**Determination of the share of Zr replaced by Ti required for a target mean nearest-neighbour distance in Zr3HfO8 (P-4m2)**

The share of Zr replaced by Ti at which the mean nearest-neighbour distance of Zr3HfO8 (P-4m2) reaches 1.99 Å, within 0.01 Å, was determined from PBE calculations performed with VASP 6.6.1. Runs can be performed only at the settings 0, 33.3, 66.7 and 100 %, and no intermediate values are accessible.

A value of 2.08 Å resulted from the initial run at 0 %. The first run sat at the edge of the available settings and exceeded the target. The search therefore moved inward to 66.7 %, where the result was 1.99 Å. This is within the tolerance, and the search was therefore ended.